### Matching a wanted formation energy within crystals of three elements

Which of these 14 crystals of three elements has a formation energy of -0.53 eV/atom, within 0.10 eV/atom? We calculate the formation energy one candidate at a time with HSE06 in VASP. We already have the mean atomic mass of each candidate, shown below.

```
candidate              mean atomic mass (u)
MgAgSb (half-Heusler)                  84.6
GeSn4Te5 (I4)                         118.5
SrCdO2 (P4/mmm)                        58.0
Mg2V2O7 (C2/m)                         23.9
Sr2AuAs (Heusler)                     111.8
Al2BAs3 (Imm2)                         48.3
MgVS2 (C2/m)                           34.8
YCuS2 (R-3m)                           54.1
Ag2MoO4 (spinel)                       53.7
MgGeSb2 (I-42d)                        85.1
Sc6TeO12 (R-3)                         31.0
LaAlSe3 (R-3c)                         80.6
Ca2MgO3 (P-3m1)                        25.4
GaIn3As4 (Pm-3m)                       89.2
```

We can use what is known for crystals of three elements. In earlier results, those with a higher mean atomic mass mostly had a higher formation energy, so that is how we pick.

The first candidate is GaIn3As4, and its formation energy comes out as -0.06 eV/atom.

Too high, which points to a lower mean atomic mass. LaAlSe3, at 80.6 u, gives -1.51 eV/atom.

The linear estimate from the last two results is a mean atomic mass of about 86.4 u. Of those left, MgGeSb2 is nearest at 85.1 u: -0.13 eV/atom.

Too high. We move to a lower mean atomic mass and take MgAgSb, with 84.6 u, which gives -0.28 eV/atom.

Look at the interval first. The rule and the results put the wanted mean atomic mass between 80.6 u and 84.6 u. Then look at what is still untried: none of it lands in that interval. That leaves MgAgSb as the closest result, at -0.28 eV/atom, after four runs.